You wanted to know which of the 17 crystals that contain selenium has a band gap of 2.95 eV, within 0.08 eV. Since the band gap has to be calculated for one candidate at a time, I ran them one after another with HSE06@PBE in GPAW 26.7.0. Before these calculations, the structures were relaxed with r2SCAN.

The mean atomic mass was known beforehand for all candidates, and I have listed it in the table below.

| candidate | mean atomic mass (u) |
|---|---|
| Na3BSe2S (Cc) | 38.5 |
| Cd3SeS2 (Imm2) | 80.1 |
| CaGa2Se4 (I-4) | 70.8 |
| Mg4Ga2Ag2Se3S5 (P1) | 53.1 |
| MgZn7Se2S6 (P3m1) | 52.0 |
| SnSe2 (Fd-3m) | 92.2 |
| Mg3CdSe4 (Cm) | 62.7 |
| Zn5PbSe6 (P3m1) | 84.0 |
| MgCd2Te2Se (P3m1) | 97.2 |
| Mg6Te5Se (Cmmm) | 71.9 |
| Sn2SeS3 (C2) | 68.8 |
| Mg3HgSe2S2 (Cm) | 61.9 |
| ZnCd2SeS2 (I-4m2) | 72.2 |
| Ba4Ge2Te3Se4S (Pm) | 101.8 |
| CsAu3Se2 (P-3m1) | 147.0 |
| CdSeO4 (Pmn2_1) | 42.6 |
| LaTlSe2 (R-3m) | 125.3 |

In earlier results for crystals that contain selenium, the ones with a higher mean atomic mass mostly have a smaller band gap, so I picked candidates with that in mind.

I started with Sn2SeS3, whose band gap came out at 2.63 eV.

Since the result was below the target, I moved to Mg3HgSe2S2, with a lower mean atomic mass of 61.9 u, and got 2.22 eV.

Contrary to the rule of thumb, Mg3HgSe2S2 took the value further from the target, which shows that the mean atomic mass does not decide everything. The search went on nonetheless. Since the result was below the target, I moved to Na3BSe2S, with a lower mean atomic mass of 38.5 u, and got 3.24 eV.

A straight line through the last two results puts the target at a mean atomic mass of about 45.2 u. Of the crystals left, CdSeO4 comes nearest, at 42.6 u, and it gave 4.06 eV.

Against expectation, the value for CdSeO4 drifted away from the target, a sign that the mean atomic mass is not all that matters. I went on searching. Since the result was above the target, I moved to Mg4Ga2Ag2Se3S5, with a higher mean atomic mass of 53.1 u, and got 2.97 eV.

That matches 2.95 eV, so this crystal is the one the search was after.